Reaching a wanted band gap in TaNbV2O10 (Pm): a scan of the strain along [010] under uniaxial stress

Using PBE in GPAW, we search for the strain along [010] under uniaxial stress that gives TaNbV2O10 (Pm) a band gap of 1.62 eV, within 0.01 eV. The choice is limited to -2, -1, 0, +1 and +2 %, because runs were possible only at these settings.

We start at 0 %, which gives 1.52 eV. Too low so far, and with only one run the direction is not known. A second run at +2 % gives 1.43 eV. From a straight line through the last two runs, the target should be reached near -2.2 %. The run at -2 %, the nearest available setting, gives 1.62 eV. This meets the target within the tolerance, which ended the search.

The runs described so far are summarised below in the order in which they were made.

| strain (%) | band gap (eV) |
|---|---|
| 0 | 1.52 |
| 2 | 1.43 |
| -2 | 1.62 |